**Using the pressure to bring the maximum zone-centre phonon frequency without LO shift of ScP (rock salt) to a wanted value**

Using Quantum ESPRESSO and PBEsol, we search for the pressure at which ScP (rock salt) reaches a maximum zone-centre phonon frequency without LO shift of 344 cm⁻¹ within 4 cm⁻¹. Calculations are available only at the following settings: 0, 4, 8, 12 and 16 GPa.

Starting at 0 GPa, the calculation yields 321 cm⁻¹. Since the opening run sat at an end of the available settings and fell short of the target, the search can move in one direction only. The next candidate is 8 GPa, which yields 365 cm⁻¹.

Fitting a straight line to the last two results puts the target at roughly 4.2 GPa. Running at 4 GPa, the nearest setting, gives 344 cm⁻¹. We have reached the target of 344 cm⁻¹ within the tolerance, so we stop.